This brief looks for the pressure at which CsCaF3 (cubic perovskite) has a minimum direct gap of 7.62 eV, to within 0.03 eV. The calculations use PBEsol and are run with FLEUR. For reference, the available settings are 0, 2, 4 and 6 GPa, and no others.

The first run, at 0 GPa, gives 7.09 eV. Since the first run already used the outermost setting and fell short, only one side of the range is left to try. With 2 GPa, the value comes out at 7.29 eV. From the last two runs, a linear estimate gives roughly 5.3 GPa. The next run is at 6 GPa, the nearest available setting, with a result of 7.63 eV. This falls within the tolerance, so the search is complete.

All runs described so far appear in the following table, in the order they were carried out.

| pressure (GPa) | minimum direct gap (eV) |
|---|---|
| 0 | 7.09 |
| 2 | 7.29 |
| 6 | 7.63 |